# Tuning the density of ZnS (P6_3mc) by biaxial strain in the (0001) plane

This section determines, by PBE calculations in VASP 6.6.1, the biaxial strain in the (0001) plane for which the density of ZnS (P6_3mc) is 4.268 g/cm³, within 0.010 g/cm³. Results may be obtained at -4.5, -3, -1.5 and 0 %, but not at intermediate or other settings.

At 0 %, the first run yields 4.006 g/cm³.

At this stage the result was too low. It is known that stretching a crystal usually lowers its density. Accordingly, the search moved to −1.5 %, where the calculated value was 4.094 g/cm³.

A straight line through the last two runs reaches the target at about −4.5 %. The nearest available setting, −4.5 %, gives 4.272 g/cm³.

This satisfies the tolerance. In total the search comprised three runs.

The table below lists each run in the sequence in which it was performed.

| strain (%) | density (g/cm³) |
|---|---|
| 0 | 4.006 |
| −1.5 | 4.094 |
| −4.5 | 4.272 |